## Pressure and the volume per atom of RbPbI2Br (Pmmm)

We seek the pressure at which RbPbI2Br (Pmmm) has a volume per atom of 41.078 Å³, within 0.400 Å³. The answer comes from optB88-vdW calculations in SIESTA. The available settings are 0, 1.5, 3 and 6 GPa. No others can be used.

At 0 GPa, the first run yields 44.245 Å³.

A value that is too high calls for a change of setting. Since pressure lowers the volume per atom, the change went toward 1.5 GPa. This gave 41.215 Å³. The value falls within the tolerance. The search took two runs in all.